The question was which of 9 crystals of space group P4/mmm had a formation energy of −0.4367 eV/atom, within 0.0900 eV/atom. The formation energy was calculated with PBE in GPAW 26.7.0, one candidate at a time.

Earlier calculations had already given the mean nearest-neighbour distance for every candidate. These values are collected below.

```
candidate  mean nearest-neighbour distance (Å)
Ta3Al5                                  2.8127
HfTaCN                                  2.2525
TaAlSn2O6                               2.0862
Mg2ZnPd                                 2.7811
BaTiAl2O6                               2.0054
Hf3TiO8                                 2.1745
TaAlPb2O6                               2.1085
MnNi2Mo                                 2.5713
TaAlGe2O6                               2.0326
```

In choosing among the candidates, use was made of earlier results for crystals of space group P4/mmm: those with a larger mean nearest-neighbour distance had mostly shown a higher formation energy.

A first calculation, for Ta3Al5, gave a formation energy of −0.2261 eV/atom. The value lay above the target. The next candidate therefore had a smaller mean nearest-neighbour distance: Mg2ZnPd, with 2.7811 Å, which gave −0.4294 eV/atom. It was thus the crystal that had been looked for, with a result matching the target of −0.4367 eV/atom.